This part of the data set asks which of 15 point defects in crystals that contain carbon has a defect formation energy of 3.2 eV, within 0.2 eV. The defect formation energy is calculated for one candidate at a time with MACE-MPA-0 in MACE 0.3.16.

Earlier calculations give the outward shift of the neighbours for every candidate, as shown in the following table.

```
candidate  crystal structure                                                                                     defect  mean outward shift of neighbours (Å)
Si2C                    Imm2                                                Si vacancy (next to 4 Si), cell of 29 atoms                                 -0.11
Si2GeSnC2               P3m1                                                               Ge vacancy, cell of 23 atoms                                 -0.41
ScAl3C3             P6_3/mmc                                                               Sc vacancy, cell of 55 atoms                                  0.09
Si3C                   P-4m2  C-on-Si antisite (next to 2 C), +1.2% biaxial strain in the (001) plane, cell of 32 atoms                                 -0.35
HfTi2CN2                Imm2                                                  N vacancy (site 2 of 2), cell of 29 atoms                                  0.08
ZrHf2CN2               P-3m1                                                          C-on-N antisite, cell of 24 atoms                                 -0.01
Si4GeC                  Imm2                                                                C vacancy, cell of 29 atoms                                 -0.11
Ta3NbSiC3               Immm                                                               Si vacancy, cell of 31 atoms                                 -0.11
Si4C                    C2/m                                                 Si vacancy (site 2 of 4), cell of 29 atoms                                 -0.40
V3Al2WC2                P3m1                                  W-on-Al antisite (next to 6 Al and 6 V), cell of 32 atoms                                 -0.01
Ti6CN5                  P2/m                                            C-on-N antisite (site 3 of 3), cell of 24 atoms                                 -0.01
TaNbC2                  R-3m                                                               Ta vacancy, cell of 27 atoms                                  0.08
Hf3W3C5                   Cm                                           W-on-Hf antisite (site 2 of 2), cell of 33 atoms                                 -0.03
HfTa3C4                Pm-3m                                                        Ta-on-Hf antisite, cell of 32 atoms                                 -0.02
Ta2Nb3CN4                 Cm                                         Nb vacancy (next to 3 C and 3 N), cell of 29 atoms                                  0.13
```

Among point defects in crystals that contain carbon, earlier results suggest that a larger outward shift of the neighbours mostly goes with a higher defect formation energy. The search uses this to choose the next candidate.

The search begins with the C-on-N antisite in Ti6CN5, which gives 1.7 eV. The last result is too low, so a crystal with a larger outward shift of the neighbours is next: the Nb vacancy in Ta2Nb3CN4, whose outward shift of the neighbours is 0.13 Å. It gives 3.1 eV. With this result the search is complete. It took two runs in total.